At which strain along [001] under uniaxial stress does Hf3SnO8 (Amm2) have a volume per atom of 11.481 Å³, within 0.010 Å³? This is determined with PBE calculations in VASP 6.6.1. Calculations can be set up at -1.5, -0.75, 0, +0.75 and +1.5 % and at no other settings.

A first calculation at 0 % yields 11.440 Å³. Stretching a crystal usually gives it more volume. As the value is too low, +0.75 % is the next setting to try. It gives 11.508 Å³. Look at 0 % and +0.75 %. No other setting lies between them. The target of 11.481 Å³ falls between their results. But both results miss the tolerance. So the search ends with +0.75 % as the closest, at 11.508 Å³. Drawing a straight line between the two results gives about +0.45 %.